The search looks among 12 crystals that contain copper for one with a formation energy of -1.89 eV/atom, within 0.08 eV/atom. Each candidate is calculated in turn with PBE in VASP 6.6.1. The table lists the candidates with their known mean atomic mass.

| candidate | structure | mean atomic mass (u) |
|---|---|---|
| HfTiAlCuO6 | R3 | 41.29 |
| InCu2AuSn2 | I4mm | 112.72 |
| CuPdSn | I4/mmm | 96.23 |
| HoMnCuSn2 | P4/nmm | 104.17 |
| NiCu2Ru | Pmm2 | 71.71 |
| CaCuO2 | P4/mmm | 33.91 |
| SrCu2B2O6 | I4/mcm | 30.21 |
| Ti3Al2Cu | P2/m | 43.52 |
| Fe5CuPd2N2 | I4/mmm | 58.36 |
| Ta2V3Cu | P6_3/mmc | 96.38 |
| CoCu2Ag | P6/mmm | 73.47 |
| HfAlCu2 | P4mm | 83.14 |

Earlier results for crystals that contain copper show that those with a higher mean atomic mass mostly have a higher formation energy. This trend guided the choice of candidates.

1. First, CoCu2Ag is tried. It gives a formation energy of 0.54 eV/atom.
2. This exceeds the target. SrCu2B2O6 is chosen next, since its mean atomic mass of 30.21 u is lower. The result is -1.91 eV/atom.

This crystal is therefore the one sought.